# Finding one of the crystals that contain aluminium with the wanted effective electron mass

Our aim was to identify, among 10 crystals that contain aluminium, a crystal with an effective electron mass of 0.31 mₑ to within 0.05 mₑ. Each candidate's effective electron mass was calculated in turn with PBE in VASP. The band gap of each candidate is known from earlier calculations and is listed in the table below.

| candidate | band gap (eV) |
|---|---|
| Al3Ga3In2N8 (Pm) | 1.0 |
| LuYAl2O6 (Pm) | 3.8 |
| ScAl2GaO6 (Cm) | 3.4 |
| La3AlO6 (R-3) | 4.0 |
| AlGaAg2O4 (P-6m2) | 0.9 |
| LuAl2BiO6 (P4/mmm) | 2.8 |
| YScAlBiO6 (R3) | 2.6 |
| Al4GaIn3As2P6 (Cm) | 1.0 |
| AlGa3S6 (Cm) | 1.1 |
| YAlO3 (Cc) | 3.8 |

The selection was guided by the trend seen earlier for crystals that contain aluminium, in which a larger band gap mostly comes with a larger effective electron mass.

For Al3Ga3In2N8, the first candidate, the effective electron mass turned out to be 0.17 mₑ.

As that fell short of the target, AlGa3S6 followed, a crystal with a larger band gap (1.1 eV), and it gave 0.18 mₑ.

With the value below the target, we moved to YScAlBiO6, whose band gap of 2.6 eV is larger, and found 1.44 mₑ.

No crystal matching the target of 0.31 mₑ was found. According to the rule that steered the search and the values computed so far, the wanted crystal would have a band gap somewhere between 1.1 eV and 2.6 eV, and the untried candidates all lie outside this window. The result closest to it was AlGa3S6's, at 0.18 mₑ, after three runs in all.